## Screening crystals that contain lanthanum for a target bulk modulus

The question is which of 11 crystals that contain lanthanum has a bulk modulus of 134.9 GPa, within 2.0 GPa. I calculate the bulk modulus with PET-MAD-S 1.6 in UPET, one candidate at a time.

From earlier calculations I already have the volume per atom of every candidate. They are listed here.

```json
[
  {"candidate": "LaSc2S4Cl", "structure": "P4/mmm", "volume per atom (Å³)": 28.9},
  {"candidate": "LaN", "structure": "rock salt", "volume per atom (Å³)": 17.9},
  {"candidate": "KLaAl2Ge2", "structure": "Pmm2", "volume per atom (Å³)": 25.1},
  {"candidate": "Li4La4SiGe5", "structure": "Cm", "volume per atom (Å³)": 21.7},
  {"candidate": "NaCaLaCl6", "structure": "P312", "volume per atom (Å³)": 28.8},
  {"candidate": "La4ZnHgSe8", "structure": "I-4", "volume per atom (Å³)": 32.2},
  {"candidate": "LaZn2Si2", "structure": "Imm2", "volume per atom (Å³)": 18.4},
  {"candidate": "NaLaZn2Cd2P4", "structure": "Pm", "volume per atom (Å³)": 21.5},
  {"candidate": "La3CdHg2", "structure": "P-3m1", "volume per atom (Å³)": 29.8},
  {"candidate": "La3Pt3As4", "structure": "I-43d", "volume per atom (Å³)": 22.2},
  {"candidate": "LaIn2Sn", "structure": "P4/mmm", "volume per atom (Å³)": 26.7}
]
```

Earlier results for crystals that contain lanthanum show that those with a larger volume per atom mostly have a lower bulk modulus. This relation guides the choice among the candidates.

I began with La3Pt3As4. Its bulk modulus comes out as 91.9 GPa. Since the result is below the target, I picked a crystal with a smaller volume per atom: LaZn2Si2, at 18.4 Å³. It gives 86.8 GPa. The rule of thumb fails for LaZn2Si2, whose result is further from the target. I note that volume per atom is not decisive and go on. Since the result is below the target, I picked a crystal with a smaller volume per atom: LaN, at 17.9 Å³. It gives 136.1 GPa. This is the crystal I was looking for, so the search ends here.